Finding the biaxial strain in the (0001) plane that gives Cr4AlGaC2 (P-6m2) the wanted mean nearest-neighbour distance

Using PET-MAD-S 1.6 in UPET 0.3.1, we look for the biaxial strain in the (0001) plane at which Cr4AlGaC2 (P-6m2) reaches a mean nearest-neighbour distance of 2.132 Å, allowing 0.001 Å either way. The available settings are -1, -0.5, 0, +0.5 and +1 %, and no others can be run.

The first result, at 0 %, is 2.127 Å. We know that stretching a crystal usually moves its atoms apart. With the current value too low, that points toward +1 %, which comes out at 2.132 Å. With 2.132 Å at +1 %, we are within range of 2.132 Å. The search needed two runs.